Question: which of 12 crystals that contain phosphorus has a mean nearest-neighbour distance of 2.40 Å, within 0.01 Å? The mean nearest-neighbour distance is calculated with GFN1-xTB in tblite, one candidate at a time. The mean atomic mass is known for all candidates and is given here.

```
candidate     structure  mean atomic mass (u)
In2AsP              R3m                 83.88
In6SbAs4P          P3m1                 95.11
Ga2In3As4P          R3m                 81.46
AlGa6InAs4P4         P1                 61.48
B8PN7                Cm                 13.47
GaInAsP             R3m                 72.61
Al4AsP3            Amm2                 34.47
In5As2P2N           R3m                 79.99
AlGa2InP4        P222_1                 50.64
Al2Ga3InP6           C2                 46.98
In7As3P4            R3m                 82.31
InP             WC type                 72.90
```

Among crystals that contain phosphorus, those with a higher mean atomic mass mostly have a larger mean nearest-neighbour distance. The search uses this.

First candidate: AlGa6InAs4P4, with 2.43 Å.

That is too high. So the next candidate has a lower mean atomic mass: AlGa2InP4, with 50.64 u. It gives 2.42 Å.

The last two results, joined by a straight line, point to a mean atomic mass of about 28.96 u. Al4AsP3, at 34.47 u, is the closest left. It gives 2.39 Å.

This is the one that was looked for, with the target of 2.40 Å met.